# Search among crystals of space group Im-3m for a target formation energy

Calculations with optB86b-vdW in VASP 6.6.1 are made for one candidate at a time, to find which of 11 crystals of space group Im-3m has a formation energy of -0.087 eV/atom within 0.010 eV/atom.

The mean atomic mass of each candidate is already known and is listed below.

```
candidate	mean atomic mass (u)
Ti3W5	133
Sc4Al3Ru	45
Ta4Al3Ru	113
MnNi4Ge3	63
Nb3W5	150
TiNi4Ge3	63
GaNi4Ge3	65
Ta3W5	183
AlNi4Ge3	60
V3W5	134
InNi4Ge3	71
```

It is known from earlier results for crystals of space group Im-3m that the formation energy is mostly higher when the mean atomic mass is higher. The search is directed accordingly.

A formation energy of -0.067 eV/atom is obtained for the first candidate, Nb3W5. Too high a value is obtained, so the search moves to a lower mean atomic mass. For V3W5, with 134 u, the result is -0.091 eV/atom. This crystal matches the target of -0.087 eV/atom, and the search is stopped.